## Search of crystals of three elements by effective hole mass

Which of 10 crystals of three elements has an effective hole mass of 2.61 mₑ, within 0.09 mₑ? The effective hole mass is calculated for one candidate at a time, with r2SCAN+D3(BJ) in VASP 6.6.1.

Earlier calculations give the band gap of each candidate. The table lists them.

| candidate | band gap (eV) |
|---|---|
| CdSnO2 (P4mm) | 0.6 |
| BiSbTe3 (R3m) | 0.5 |
| BiTeCl (P6_3mc) | 1.5 |
| HfSnS4 (P3m1) | 1.5 |
| Be2IBr3 (Cm) | 5.4 |
| ZnSnO2 (P4/nmm) | 1.5 |
| ZnSnO3 (R32) | 1.9 |
| HfSn4Se10 (P-3m1) | 0.8 |
| Ge2H2O3 (R-3) | 4.9 |
| BiTeI (P6_3mc) | 1.5 |

Among crystals of three elements, earlier results link band gap and effective hole mass. A larger band gap mostly means a larger effective hole mass. We pick candidates on that basis.

The first candidate is CdSnO2. Its effective hole mass comes out as 0.73 mₑ. Too low. Next is Ge2H2O3, whose band gap is larger (4.9 eV). The result is 2.46 mₑ. Draw a straight line through the last two results. It meets the target at a band gap of about 5.3 eV. So we try Be2IBr3, whose band gap is 5.4 eV. It gives 2.64 mₑ. This crystal fits. The search stops here.